# Finding the biaxial strain in the (100) plane that gives Ta2O5 (Pmmn) a wanted effective hole mass

Here we search for the biaxial strain in the (100) plane that gives Ta2O5 (Pmmn) an effective hole mass of 2.336 mₑ, within 0.020 mₑ, using PBE in VASP 6.6.1. Keep in mind that runs can be done at -0.75, 0, +0.75 and +1.5 % and nowhere in between.

At 0 %, the first result is 2.286 mₑ. This is below the target, but one point does not give a direction. A second run at +1.5 % gives 2.586 mₑ.

The target lies between the results at 0 % and +1.5 %, so we try +0.75 %, which lies between them. It gives 2.342 mₑ. That is close enough to the target of 2.336 mₑ, and we are done after three runs.

Here are all the runs from this text, in the order they were carried out.

| strain (%) | hole mass (mₑ) |
|---|---|
| 0 | 2.286 |
| 1.5 | 2.586 |
| 0.75 | 2.342 |